### Data on Sn2TeSe (single layer): biaxial strain in its plane and the resulting ionisation energy

The aim is to find the biaxial strain in its plane at which the ionisation energy of Sn2TeSe (single layer) reaches 4.40 eV, to within 0.03 eV. The ionisation energy is calculated with PBEsol in GPAW 26.7.0. The structures used had previously been relaxed with HSE06. Calculations are available only at the following settings: -2.4, -1.2, 0, +1.2 and +2.4 %.

The first setting tried is 0 %, and the value there is 4.11 eV.

Too low so far. To find out which way to move, a second run is made at -1.2 %, and it yields 3.96 eV.

A linear estimate based on the last two runs gives about +2.3 %. Taking the nearest available setting, +2.4 %, the result is 4.41 eV.

The result agrees with the target of 4.40 eV within the tolerance, so the search stops here.